### Locating a prescribed minimum direct gap among crystals that contain boron

This section reports on a search among 13 crystals that contain boron for one with a minimum direct gap of 4.08 eV, with a tolerance of 0.20 eV. Each candidate is calculated in turn with PBE in Quantum ESPRESSO 7.5.

The table below records the formation energy of the candidates, taken from earlier calculations.

```json
[
  {"candidate": "Al2B3Sb5", "structure": "C2", "formation energy (eV/atom)": 0.2675},
  {"candidate": "B3SbP2", "structure": "Imm2", "formation energy (eV/atom)": -0.0840},
  {"candidate": "Ga2In3BN6", "structure": "P3m1", "formation energy (eV/atom)": 0.0332},
  {"candidate": "CaSnB2O6", "structure": "R-3", "formation energy (eV/atom)": -2.3901},
  {"candidate": "ZrZnB2O6", "structure": "R-3", "formation energy (eV/atom)": -2.4924},
  {"candidate": "InBSbP", "structure": "R3m", "formation energy (eV/atom)": 0.1153},
  {"candidate": "AlGa2B3N6", "structure": "P3m1", "formation energy (eV/atom)": -0.5849},
  {"candidate": "SrLi8MgB4O12", "structure": "P2/m", "formation energy (eV/atom)": -2.4017},
  {"candidate": "Al3BN4", "structure": "P-43m", "formation energy (eV/atom)": -1.1248},
  {"candidate": "Na2ZrAlBO6", "structure": "R3m", "formation energy (eV/atom)": -2.4919},
  {"candidate": "LaSc3B4O12", "structure": "R32", "formation energy (eV/atom)": -3.0550},
  {"candidate": "B3PN2", "structure": "I-4m2", "formation energy (eV/atom)": -0.4940},
  {"candidate": "AlB3N4", "structure": "P-43m", "formation energy (eV/atom)": -0.9565}
]
```

Among crystals that contain boron, earlier results indicate that a higher formation energy mostly goes with a smaller minimum direct gap. The selection of candidates is guided accordingly.

1. The first candidate is InBSbP, whose minimum direct gap comes out as 0.54 eV.
2. The result lies below the target. Accordingly, ZrZnB2O6 was selected, whose formation energy of -2.4924 eV/atom is lower. Its calculation yielded 4.07 eV.

This crystal is therefore the one sought, and the search is concluded after two runs.